I looked for the thickness of a film with (010) faces at which the density of states near the Fermi level of Al3CoRhRu (Amm2) reaches 0.527 states/eV per atom, within 0.030 states/eV per atom, by calculating it with PBE in SIESTA. The structures used here are those obtained from an earlier relaxation with PBEsol. Only 4.1, 6.2, 8.3 and 10.3 Å can be used as settings.

The first run, at 4.1 Å, gives 1.086 states/eV per atom.
First run: an extreme setting, and the value is too high. There is nothing further out in that direction, so the search moves the other way. 6.2 Å gives 0.774 states/eV per atom.
The change was in the right direction but too small. Going further, to 10.3 Å, gives 0.517 states/eV per atom.
This is within the tolerance of the target, so I stopped the search here.

All runs discussed above are listed in the table that follows, from first to last.

| thickness (Å) | DOS within 0.2 eV of the Fermi level (states/eV per atom) |
|---|---|
| 4.1 | 1.086 |
| 6.2 | 0.774 |
| 10.3 | 0.517 |